**Strain along [001] under uniaxial stress and the density of Sn2PbO3 (P4/nmm)**

The task is to find the strain along [001] under uniaxial stress at which Sn2PbO3 (P4/nmm) has a density of 7.19 g/cm³, to within 0.01 g/cm³. Calculations with rev-vdW-DF2, run in VASP, are used for this. Only the settings -1.5, -0.75, 0, +0.75 and +1.5 % can be computed.

We begin at 0 %, which yields 7.23 g/cm³. So far the value is too high. It is known that stretching a crystal usually lowers its density. The search therefore moves to +0.75 %, with the result 7.19 g/cm³. This is within the tolerance, so the search ends.